Tuning the volume per atom of Pb2SeS (Pmm2) by strain along [010] under uniaxial stress

For Pb2SeS (Pmm2), we look for the strain along [010] under uniaxial stress that gives a volume per atom of 28.896 Å³ within 0.020 Å³, using PBE calculations in VASP. Runs are possible only at -0.5, 0, +0.5 and +1 %, and the search therefore stays within this set.

Starting at 0 %, we find 28.782 Å³.

The current value is too low. Since stretching a crystal usually gives it more volume, the search moves to +1 %, which gives 29.007 Å³.

The last two runs define a line that meets the target at roughly +0.51 %. We take the nearest setting, +0.5 %, and get 28.893 Å³.

That meets the tolerance, so no further run is needed.